We are looking among 11 crystals that contain nitrogen for one with a mean nearest-neighbour distance of 1.888 Å, give or take 0.010 Å. Candidates are calculated one by one with r2SCAN in VASP 6.6.1. For reference, the known values of mean atomic mass are:

```
candidate,mean atomic mass (u)
YSc2AlN4 (Pmm2),32.73
AgSnN (P6_3mc),80.20
Ga3InAsN3 (Amm2),55.12
TiCoN2 (P3m1),33.70
Hf3Ta3C2N (P3),124.04
Zr3Ge3N8 (R3),43.12
Ta2Nb2N5 (Cm),68.64
CsAuC2N2 (R-3),63.65
ZrHf3N4 (Imm2),85.34
HfNbN2 (Imma),74.85
Hf2Ti2CN3 (R-3m),63.34
```

The choice is guided by earlier results for crystals that contain nitrogen, where a higher mean atomic mass usually came with a larger mean nearest-neighbour distance. For the first candidate, Ta2Nb2N5, the mean nearest-neighbour distance is 2.108 Å. That is too high, so we move to a crystal with a lower mean atomic mass: Zr3Ge3N8, at 43.12 u. It gives 1.892 Å. So this is the one, and the search ends here.